Finding a target effective electron mass among crystals that contain indium

I tried to identify which of 10 crystals that contain indium has an effective electron mass matching 0.076 mₑ within 0.009 mₑ. For this I ran LDA calculations in VASP, one candidate at a time. Before these calculations, I had relaxed the crystal structures with PBEsol. The table below lists the minimum direct gap of each candidate, taken from earlier calculations.

```
candidate          minimum direct gap (eV)
AlGa4InP6 (R3)                        1.16
Sc2Al3InN6 (P31m)                     3.00
AlGa2In2P5 (Imm2)                     1.14
InAuS3 (Cc)                           1.47
Al3InAs3P (Pm)                        1.15
In5BP6 (Cm)                           0.51
AlInCdTe4 (I-4)                       1.10
ScInN2 (P-4m2)                        1.98
AlGa2InO6 (R3)                        2.80
ScInN2 (P4/mmm)                       0.94
```

Since earlier results for crystals that contain indium show that a larger minimum direct gap mostly means a larger effective electron mass, I used the minimum direct gap to decide where to look next. The first candidate I calculated was Al3InAs3P, and its effective electron mass came out as 0.278 mₑ. The value was too high. I therefore picked In5BP6, with a smaller minimum direct gap of 0.51 eV, and got 0.073 mₑ. This crystal matches the target of 0.076 mₑ within the tolerance, which ended my search.